## ZrN (rock salt): setting the work function through the choice of thickness of a film with (110) faces

Which thickness of a film with (110) faces brings the work function of ZrN (rock salt) to 2.79 eV, within 0.02 eV? Calculations with PBEsol in Quantum ESPRESSO 7.5 can answer this. The available settings are limited to 4.8, 6.4, 8.1 and 9.7 Å, so the answer has to be taken from among these.

At 4.8 Å, the calculation gives 3.22 eV. Since the starting point was an extreme setting and the result was too high, the search can only move in one direction. The next candidate is 6.4 Å, and it yields 3.03 eV. That moved toward the target without reaching it. Continuing in the same direction to 9.7 Å gave 2.79 eV. With the result inside the tolerance, the search stops at this point.